## Finding the biaxial strain in the (001) plane at which SiGe5N8 (Pm) reaches a chosen minimum direct gap

This part asks at which biaxial strain in the (001) plane the minimum direct gap of SiGe5N8 (Pm) comes to 1.755 eV, with a tolerance of 0.020 eV. To answer this, calculations were run with PBE in VASP 6.6.1. It should be kept in mind that runs are possible only at 0, +1, +2 and +3 %.

At 0 %, the first calculation gives 2.123 eV.
Since the first result was too high and it came from the setting at the very end of the range, the search had to move in the only direction left. This led to +2 %, which gave 1.894 eV.
Drawing a straight line through the last two results puts the target at about +3.2 %. The closest available setting is +3 %, and there the value is 1.758 eV.
This result is close enough to the target of 1.755 eV, and the search stops after three runs.

To make the steps easier to follow, every run described above is listed in the table below in the order it was made.

| strain (%) | minimum direct gap (eV) |
|---|---|
| 0 | 2.123 |
| 2 | 1.894 |
| 3 | 1.758 |